**Films that contain titanium: search by density of states near the Fermi level**

Among 11 films that contain titanium, we look for a density of states near the Fermi level of 0.701 states/eV per atom, within 0.040 states/eV per atom. One candidate at a time, PBE calculations in VASP give the density of states near the Fermi level. For each candidate, we already know the mean nearest-neighbour distance from previous calculations. The table collects these values.

| candidate | crystal structure | film | mean nearest-neighbour distance (Å) |
|---|---|---|---|
| TiVC2(10-10) | R-3m | 3.5 Å | 1.9832 |
| HfTiSi2(010) | P2_1/m | 3.7 Å | 2.5418 |
| TiTa(110) | – | 9 Å, Ti at the surface | 2.7326 |
| TiGe2(100) | Fddd | 5.1 Å | 2.4469 |
| Ti3Al2Ga(001) | P2/m | 13.9 Å | 2.7796 |
| TiAl6W(010) | C2/m | 3.8 Å | 2.6346 |
| CaTiBePb2(100) | P4/nmm | 6.7 Å | 2.7287 |
| Ti2NbN3(001) | Immm | 18.3 Å | 2.1063 |
| TiB(001) | Pnma | 6.8 Å | 2.0128 |
| TiMo(100) | Cmmm | 6.4 Å | 2.5860 |
| TiNiSi2(100) | – | 8 Å, Ti at the surface | 2.4027 |

Among films that contain titanium, a larger mean nearest-neighbour distance mostly goes with a higher density of states near the Fermi level, according to earlier results. This guides which candidate we try. The first candidate is TiGe2(100), and its density of states near the Fermi level comes out as 0.503 states/eV per atom. Too low, so we pick TiMo(100), with a larger mean nearest-neighbour distance of 2.5860 Å, and get 1.521 states/eV per atom. From the last two points, a straight line gave about 2.4740 Å for the mean nearest-neighbour distance at the target. HfTiSi2(010), with 2.5418 Å, was nearest among those left and gave 0.728 states/eV per atom. This is the crystal we look for, and no further candidates are needed.